Finding the biaxial strain in the (001) plane that brings SrSi2 (I4_1/amd) to a chosen density

At which biaxial strain in the (001) plane does the density of SrSi2 (I4_1/amd) reach 3.50 g/cm³, within 0.01 g/cm³? Calculations with PBEsol in SIESTA answer this. Only the settings -0.75, 0, +0.75 and +1.5 % are available for calculation.

The first run, at 0 %, gives 3.59 g/cm³. So far the result is too high, and physics points the way: stretching a crystal usually lowers its density. The search therefore tries +1.5 % and obtains 3.50 g/cm³. The value falls inside the tolerance around the target, which ends the search after two runs.